## Tuning the mean nearest-neighbour distance of ZnHgSn2O6 (R3) by biaxial strain in the (0001) plane

This search finds the biaxial strain in the (0001) plane that brings the mean nearest-neighbour distance of ZnHgSn2O6 (R3) to 2.109 Å, with a tolerance of 0.002 Å. All runs were done with PBE in VASP. Keep in mind that the calculations are available at -1.2, 0, +1.2 and +2.4 % and at no other settings.

At -1.2 %, the result is 2.088 Å.

At this point the result is too low. It is known that stretching a crystal usually moves its atoms apart. Following that, the next run uses +1.2 %, and the value there is 2.109 Å.

That meets the target within the tolerance, which ends the search after two runs.